# Which pressure brings the lattice parameter a of WSnTe3Se (P3m1) to a set value?

You vary the pressure for WSnTe3Se (P3m1) until its lattice parameter a comes to 3.55 Å within 0.01 Å. The calculations run in VASP 6.6.1 with rev-vdW-DF2. You can run the calculation only at 0, 1, 2 and 3 GPa.

You start at 0 GPa and obtain 3.61 Å. The current value is too high. From physics we know that pressure usually shortens the lattice parameters, so 1 GPa is the sensible next choice. It yields 3.59 Å. From a linear estimate, the target lies at about 3.0 GPa. You run the nearest setting, 3 GPa, which gives 3.55 Å. That meets the target within the tolerance. The search ends here, after three runs.